# Determination of the strain along [110] under uniaxial stress at which Cr2HgS4 (spinel) attains a target mean nearest-neighbour distance

The aim is to find the strain along [110] under uniaxial stress at which the mean nearest-neighbour distance of Cr2HgS4 (spinel) equals 2.3928 Å to within 0.0005 Å. Calculations were performed with PBEsol in VASP. The computed settings are restricted to -3, -2, -1 and 0 %.

The initial calculation at -1 % yields 2.3962 Å. Because stretching a crystal usually moves its atoms apart and the present value is too high, setting -2 % was taken next. It gave 2.3928 Å. This is within the tolerance, and the search ends after two runs.